At which thickness of a film with (111) faces does the surface energy of Ga2Au (antifluorite) come to 0.481 J/m², within 0.004 J/m²? Calculations with PET-OMat-S in UPET are used to answer this. Calculations are available only at the following settings: 3.6, 7.2, 10.7 and 14.3 Å.

Starting at 10.7 Å, the result is 0.507 J/m². This is too high, and one run does not show which way to move, so a second run is made at 7.2 Å. It gives 0.484 J/m². This value is acceptable, being within the tolerance, and the search concludes with two runs in all.